Target: an elastic constant C12 of 14.37 GPa, within 0.70 GPa. Candidates: 10 crystals that contain iodine. Method: rev-vdW-DF2 in VASP, one candidate per run.

The table lists the volume per atom of each candidate, taken from earlier calculations.

| candidate | structure | volume per atom (Å³) |
|---|---|---|
| Hg2ICl | I4mm | 32.0 |
| MgZn3I8 | P-3m1 | 32.5 |
| SI2 | rutile | 37.0 |
| Ag2PbPI | P3m1 | 26.6 |
| HgI | I4/mmm | 35.4 |
| SnIBr | P3m1 | 37.2 |
| Ag2PbSbI | P3m1 | 30.0 |
| SrIBr | P3m1 | 40.6 |
| SnPbI4 | R-3m | 41.7 |
| CdIBr | P3m1 | 32.6 |

For crystals that contain iodine, volume per atom and elastic constant C12 mostly move in opposite directions in earlier results. A larger volume per atom therefore suggests a lower elastic constant C12.

First, HgI: the elastic constant C12 is 15.15 GPa. This is too high, so a crystal with a larger volume per atom is next: SI2, with 37.0 Å³. It gives 14.27 GPa. The tolerance is met. The search is complete after two runs.